For Ag2PH2Cl (Amm2), I searched for the pressure that brings the lattice parameter a to 3.4687 Å ± 0.0080 Å. All runs used PBE+D3(BJ) in VASP. In this setup, runs are possible only at 0, 3, 6 and 12 GPa.

I started at 3 GPa and obtained 3.4897 Å. So far the result is too high. It is known that pressure usually shortens the lattice parameters. On that basis I continued with 6 GPa, which gave 3.4515 Å. This search stops without a setting that meets the tolerance. The target of 3.4687 Å falls between the results of the adjacent settings 3 GPa and 6 GPa, and neither is close enough. The best available is 6 GPa, which gave 3.4515 Å. A linear estimate between them places the target at about 4.6 GPa.